Task: among 9 crystals that contain nitrogen, find one with a Young's modulus of 359 GPa, within 6 GPa. I compute one candidate at a time, using PET-OMAD-S in UPET.

The formation energy of every candidate is already known from earlier calculations. I list them here.

| candidate | structure | formation energy (eV/atom) |
|---|---|---|
| AlGa2N3 | I-4m2 | −0.895 |
| Si3Sn3N8 | R3 | −0.353 |
| Ta2WMoN4 | P3m1 | −0.903 |
| HfGeN2 | P4/mmm | −0.724 |
| Y9ScIn2N12 | C2/m | −1.549 |
| HfMoN | I-4m2 | −0.907 |
| Al6PN5 | P31m | −1.223 |
| LuScN2 | C2/m | −1.842 |
| ZrHf4NbC2N4 | Amm2 | −1.564 |

Among crystals that contain nitrogen, a higher formation energy has mostly gone with a lower Young's modulus in earlier results. This guides my choice.

1. Y9ScIn2N12 comes first. It gives 261 GPa.
2. Too low a result was obtained, and the next candidate, LuScN2, was picked for its lower formation energy of −1.842 eV/atom. Its result is 356 GPa.

This crystal fits, which ends the search.